# Selecting from crystals of space group R3 that contain oxygen a crystal with a required density

The target is a density of 6.552 g/cm³, within 0.080 g/cm³, among 9 crystals of space group R3 that contain oxygen. Calculations with LDA in CP2K were done for one candidate at a time. The mean atomic mass was already available for all the candidates and is listed below.

```
candidate  mean atomic mass (u)
Sc3GaO6                    30.1
TiZn2SnO6                  39.3
ScAl2GaO6                  26.5
Sc2AlGaO6                  28.3
LaAlGa2O6                  40.1
GaIn3O6                    51.0
ScGaIn2O6                  44.0
MgZnGe2O6                  33.1
CaMgSiCO6                  20.0
```

For crystals of space group R3 that contain oxygen, earlier results suggest that a higher mean atomic mass usually goes with a higher density. This trend helped to decide which candidate to try next.

For the first candidate, Sc2AlGaO6, the density is 4.728 g/cm³. The result falls short of the target, so LaAlGa2O6 was chosen for its higher mean atomic mass (40.1 u). It gives 6.283 g/cm³. The last two results give a linear estimate of about 42.1 u for the mean atomic mass. Among those left, ScGaIn2O6 comes nearest at 44.0 u, and its result is 6.387 g/cm³. Based on a straight line through the last two results, the mean atomic mass needed is about 50.2 u. The closest remaining candidate is GaIn3O6 (51.0 u), giving 7.220 g/cm³. The search therefore ended without a match. On the basis of the results so far and the rule guiding the search, the crystal being sought should have a mean atomic mass between 44.0 u and 51.0 u, yet none of the untried candidates falls within that range. The closest result was that of ScGaIn2O6, at 6.387 g/cm³.